### BaNi2As2 (I4/mmm): finding the strain along [001] under uniaxial stress that gives the wanted uniaxial stress

We calculate the uniaxial stress of BaNi2As2 (I4/mmm) with MACE-MPA-0 in MACE 0.3.16 at several values of the strain along [001] under uniaxial stress, and stop when it reaches -0.45 GPa within 0.07 GPa. We restrict the search to -2, -1, +1 and +2 %, since the setup allows runs at these settings only.

The first run, at +1 %, gives 0.35 GPa. The current value is too high, and more stretching needs more tensile stress. The next run therefore uses -2 % and returns -0.88 GPa. By a linear estimate, the target lies at about -1.0 %. The run at -1 %, the nearest available setting, gives -0.42 GPa. The result matches -0.45 GPa within the tolerance, and the search stops after three runs.